Finding the pressure that gives V (bcc) a chosen lattice parameter a

Which pressure gives V (bcc) a lattice parameter a of 2.9544 Å, within 0.0010 Å? This is found by calculation, with PBEsol in GPAW. No setting other than 0, 1.5, 3 and 6 GPa can be run.

At 3 GPa, the first calculation gives 2.9515 Å. So far the result is too low. It is known that pressure usually shortens the lattice parameters. The search therefore moves to 0 GPa, which gives 2.9661 Å. With the target between the results at 0 GPa and 3 GPa, the run at 1.5 GPa comes next and gives 2.9587 Å. Closest result: 3 GPa, at 2.9515 Å. It is still outside the tolerance. The target of 2.9544 Å falls between the results for the neighbouring settings 1.5 GPa and 3 GPa, and a straight line between them reaches it at about 2.4 GPa. No setting fits.